# Progress on finding a wanted density among crystals of space group Amm2

Among 9 crystals of space group Amm2, we look for a density of 8.44 g/cm³ within 0.20 g/cm³, running optB88-vdW calculations in VASP 6.6.1 for one candidate at a time.

For every candidate, the mean atomic mass is known in advance. The table lists it.

| candidate | mean atomic mass (u) |
|---|---|
| Ti3Ag5 | 85.4 |
| AlBAsN | 31.7 |
| InBAsN | 53.6 |
| Ti3Al4Mo3 | 53.9 |
| Ta3B2C | 96.1 |
| InAuBrCl | 106.8 |
| V3B2C | 31.1 |
| Nb3B2C | 52.1 |
| BaSrZn2O4 | 52.5 |

The choice follows a trend from earlier results for crystals of space group Amm2: where the mean atomic mass is higher, the density is mostly higher. First we calculate V3B2C and obtain 5.24 g/cm³. The result is too low, so we move to a crystal with a higher mean atomic mass: Ti3Al4Mo3, with 53.9 u. It gives 5.65 g/cm³. We are below the target and move to a higher mean atomic mass: Ti3Ag5, at 85.4 u, yields 8.21 g/cm³. The linear estimate through the last two points is a mean atomic mass of 88.2 u. The nearest candidate still open is Ta3B2C, with 96.1 u. The result is 13.12 g/cm³. After four runs, the search stops here. The results point to a mean atomic mass between 85.4 u and 96.1 u for the wanted crystal, yet no untried candidate lies in that interval. The nearest value comes from Ti3Ag5, with 8.21 g/cm³.